The net spin moment per atom of crystals of space group C2/m that contain palladium compared with a target value

Among 8 crystals of space group C2/m that contain palladium, the question is which has a net spin moment per atom of 1.006 μB, within 0.030 μB. To answer it, candidates are calculated in turn with PBE in SIESTA.

For each candidate, the density of states near the Fermi level is already known from previous calculations:

```
candidate,DOS within 0.2 eV of the Fermi level (states/eV per atom)
FePd3,0.91
Co2NiPdPt2,1.10
NiPd,1.59
Fe2CoNi4Pd,0.75
CoNi2Pd,1.26
Fe4NiPd2Pt,0.66
CoPd2Rh,1.26
Ni5Pd,1.70
```

Earlier data on crystals of space group C2/m that contain palladium show a tendency that helps here. Those with a higher density of states near the Fermi level mostly have a smaller net spin moment per atom, and the next candidate is chosen accordingly.

For NiPd, the first candidate, the calculated net spin moment per atom is 0.525 μB. That is too low, so the next candidate has a lower density of states near the Fermi level: Co2NiPdPt2, with 1.10 states/eV per atom. It gives 0.955 μB. Because this is too low, we try FePd3, which has a lower density of states near the Fermi level (0.91 states/eV per atom), and obtain 1.021 μB. This is close enough to 1.006 μB, so this crystal is the answer to the search.